Here I try to find, out of 12 crystals of four elements, one whose elastic constant C12 is 65.9 GPa within 8.0 GPa. Each candidate is calculated separately with PET-OMat-S in UPET.

The volume per atom of each candidate is known from earlier calculations and is listed below.

```
candidate     structure  volume per atom (Å³)
MnCoNi3Pd3        P-4m2                  12.9
LaYRh6Sn4        P6/mmm                  20.1
Ni2Ru2SiGe         P3m1                  12.5
ZrHfCN           P4/mmm                  12.3
ZrHfNbN3           I4mm                  11.7
MnCrCd2Pt2          R3m                  21.3
CeYCo6B4         P6/mmm                  11.0
AlGa2BAs4           R3m                  21.2
Ba2ZrTiO6          P4mm                  14.2
MnGa2PbO6         P-6m2                  12.6
Si4Ge3SnC8          R3m                  11.8
Al5In2Sb2As5        R3m                  27.0
```

I chose candidates with this in mind: among crystals of four elements, earlier results show that the elastic constant C12 is mostly lower where the volume per atom is larger.

ZrHfCN comes first, and its elastic constant C12 is 156.0 GPa.

Since the value is above the target, I choose LaYRh6Sn4, whose volume per atom is larger at 20.1 Å³. Its result is 65.6 GPa.

It matches the target of 65.9 GPa, so the search ends with this crystal.